Target: an effective electron mass of 0.19 mₑ, within 0.01 mₑ, among 9 crystals that contain zinc. Each candidate is calculated in turn with PBE in CP2K. All structures had been relaxed with PBEsol before these calculations.

The table lists the band gap of the candidates, taken from earlier calculations.

```json
[
  {"candidate": "MgZn5Se6 (R3)", "band gap (eV)": 1.48},
  {"candidate": "ZnIn4CdSe8 (C2)", "band gap (eV)": 0.85},
  {"candidate": "Zn2In2CdO6 (R3m)", "band gap (eV)": 0.42},
  {"candidate": "MgZn2CdO4 (P2/m)", "band gap (eV)": 0.57},
  {"candidate": "Mg2ZnO3 (I4/mmm)", "band gap (eV)": 2.36},
  {"candidate": "Zn4CdSeS4 (R3m)", "band gap (eV)": 1.45},
  {"candidate": "MgZn4Cd3O8 (P3m1)", "band gap (eV)": 0.45},
  {"candidate": "MgZn7S8 (Pm)", "band gap (eV)": 2.31},
  {"candidate": "Mg6ZnO7 (R-3m)", "band gap (eV)": 3.50}
]
```

Earlier results for crystals that contain zinc show that those with a larger band gap mostly have a larger effective electron mass, which guides the choice.

First, ZnIn4CdSe8 is calculated: 0.10 mₑ. Too low, so we move to a larger band gap: MgZn5Se6, with 1.48 eV, gives 0.11 mₑ. The result is too low. Next is Mg2ZnO3, whose band gap is larger (2.36 eV), giving 0.29 mₑ. Too high, so we move to a smaller band gap: MgZn7S8, with 2.31 eV, gives 0.19 mₑ. This lies within tolerance, so this crystal is the one sought.